The task is to find the biaxial strain in the (001) plane that brings the minimum direct gap of TaTlO4 (Cmc2_1) to 1.227 eV, within 0.020 eV. Each run is a calculation with PBE in GPAW 26.7.0. The allowed settings are -1.6, -0.8, 0, +0.8 and +1.6 %, and no others.

A first calculation at +0.8 % yields 0.984 eV.

We are below the target. To find the direction, we make a second run at +1.6 %. It yields 0.879 eV.

A linear estimate from the last two runs gives about −1.05 %. The nearest setting we can use is −0.8 %. There the value is 1.144 eV.

From the last two points, a straight line predicts the target at roughly −1.55 %. We choose −1.6 %, which is closest. The result is 1.224 eV.

The result agrees with the target 1.227 eV within the tolerance. We stop after four runs.

The table that follows repeats each run described above. The runs are given in the order in which they were made.

```
strain (%)  minimum direct gap (eV)
0.8                           0.984
1.6                           0.879
−0.8                          1.144
−1.6                          1.224
```